Here I determine the biaxial strain in the (0001) plane at which TaW3SeS7 (P3m1) reaches a volume per atom of 18.435 Å³, within 0.090 Å³, by calculation with PBE+D3(BJ) in VASP 6.6.1. Only the following settings can be computed: -3, -1.5, 0, +1.5 and +3 %.

At 0 % I obtain 18.031 Å³.

So far the value is too low. From physics, stretching a crystal usually gives it more volume. I therefore continue with +1.5 %, and the result is 18.494 Å³.

I am now within the tolerance of the target and stop after two runs.